### Ga3Ni5 (Cmmm): finding the strain along [001] under uniaxial stress that gives the wanted volume per atom

Here the goal is a volume per atom of 11.406 Å³ for Ga3Ni5 (Cmmm), within 0.006 Å³, and the setting to vary is strain along [001] under uniaxial stress. All runs use PET-OMAD-S in UPET 0.3.1. The available runs are at -2, -1, 0, +1 and +2 %, and computing at any other setting was not possible.

At -2 %, the first calculation comes out at 11.382 Å³.
So far the result is too low, and stretching a crystal usually gives it more volume. That points to 0 %, and running it gave 11.437 Å³.
A straight line through the last two runs reaches the target at about -1.1 %. The nearest available setting is -1 %, which gives 11.408 Å³.
With that, the target is met within tolerance and no further runs are needed.